For CaS (rock salt), the pressure is varied until the lattice parameter a comes to 5.60 Å within 0.01 Å, with each run calculated by PBEsol in Quantum ESPRESSO. For now, the runs are limited to the settings 0, 1, 2 and 3 GPa.

At 0 GPa, the first result is 5.63 Å. At present the value is too high. Physics tells us that pressure usually shortens the lattice parameters, so 2 GPa comes next. Its result is 5.57 Å.

The linear estimate through the last two points is about 1.0 GPa. At 1 GPa, the nearest setting available, the result is 5.60 Å. With 5.60 Å at 1 GPa, the target of 5.60 Å is met after three runs.

Below, the runs described in this report are given in the order in which they were performed.

```
pressure (GPa)  a (Å)
0                5.63
2                5.57
1                5.60
```